# Choosing among crystals that contain sulfur by their minimum direct gaps

Problem: find a crystal among 10 crystals that contain sulfur with a minimum direct gap of 1.640 eV, within 0.050 eV. Method: calculate the minimum direct gap with PBE in FLEUR, candidate by candidate. These calculations use structures that had already been relaxed with PBEsol. For all candidates, the mean atomic mass is known in advance:

<table>
<tr><th>candidate</th><th>structure</th><th>mean atomic mass (u)</th></tr>
<tr><td>CdS</td><td>wurtzite</td><td>72.2</td></tr>
<tr><td>ScTlSeS</td><td>R3m</td><td>90.1</td></tr>
<tr><td>Pb5Te2S3</td><td>R-3m</td><td>138.7</td></tr>
<tr><td>Hf2SN2</td><td>P6_3/mmc</td><td>83.4</td></tr>
<tr><td>Cd3HgS4</td><td>P-43m</td><td>83.3</td></tr>
<tr><td>Mg3CdSeS3</td><td>P3m1</td><td>45.1</td></tr>
<tr><td>MgPb3S4</td><td>R-3m</td><td>96.8</td></tr>
<tr><td>InTlSeS</td><td>R3m</td><td>107.6</td></tr>
<tr><td>K2SnAs2S6</td><td>P-3</td><td>49.0</td></tr>
<tr><td>ZnCd2S3</td><td>I-4m2</td><td>64.4</td></tr>
</table>

For crystals that contain sulfur, earlier results show that mean atomic mass and minimum direct gap mostly move in opposite directions: a higher mean atomic mass usually means a smaller minimum direct gap. The choice follows from this.

First, Pb5Te2S3 is calculated. The result is 0.422 eV.

The value falls short of the target, which points to a crystal with a lower mean atomic mass. Cd3HgS4 has 83.3 u, and its calculation gives 0.716 eV.

Since the value is too low, we choose Mg3CdSeS3, whose mean atomic mass is lower, at 45.1 u. Its result is 2.200 eV.

A straight line through the last two results puts the target at a mean atomic mass of about 59.5 u. Among the remaining candidates, ZnCd2S3 comes nearest, with 64.4 u, and gives 1.357 eV.

A linear estimate based on the last two results points to a mean atomic mass of about 57.9 u. We take K2SnAs2S6, whose mean atomic mass of 49.0 u is closest among those left, and get 1.663 eV.

Its value matches the target of 1.640 eV within the tolerance, and the search stops after five runs.